The question was which of 13 films with (100) faces that contain oxygen had an electron affinity of 4.28 eV, within 0.20 eV. The electron affinity was calculated with PBEsol in SIESTA 5.4.2, one candidate at a time. All structures used here had first been relaxed with r2SCAN. The table below lists the band gap of the candidates, taken from earlier calculations.

| candidate | crystal structure | film | band gap (eV) |
|---|---|---|---|
| CO2(100) | P4_12_12 | 6.0 Å | 4.7 |
| Lu4S5O(100) | C2 | 19.6 Å | 2.3 |
| NaNiO2(100) | C2/m | 5.0 Å | 0.2 |
| ZrSeO(100) | P4/nmm | 3.6 Å | 1.2 |
| Mg4ZnO5(100) | C2/m | 12.9 Å | 0.2 |
| YOF(100) | P4/nmm | 7.6 Å | 4.4 |
| HfO2(100) | Pca2_1 | 5.2 Å | 4.1 |
| CaSO4(100) | Cmcm | 10.5 Å | 5.9 |
| ZrSiGe2O8(100) | Cmmm | 9.3 Å | 1.0 |
| HfNbNO3(100) | P2_1 | 9.9 Å | 2.5 |
| NbCrO4(100) | I-4m2 | 7.7 Å | 0.4 |
| GeO2(100) | rutile | 11.1 Å | 1.9 |
| Sc2O3(100) | C2/m | 5.6 Å | 3.8 |

In choosing among the candidates, use was made of earlier results for films with (100) faces that contain oxygen: those with a larger band gap had mostly shown a smaller electron affinity.

The search began with GeO2(100), which gave 6.22 eV. As the value was above the target, Sc2O3(100) was calculated next, having a larger band gap, 3.8 eV. It gave 2.52 eV. A linear estimate from the last two results placed the target near a band gap of 2.9 eV. The closest remaining candidate was HfNbNO3(100), with 2.5 eV, which gave 4.34 eV. With this, the crystal in question had been found, and the search concluded.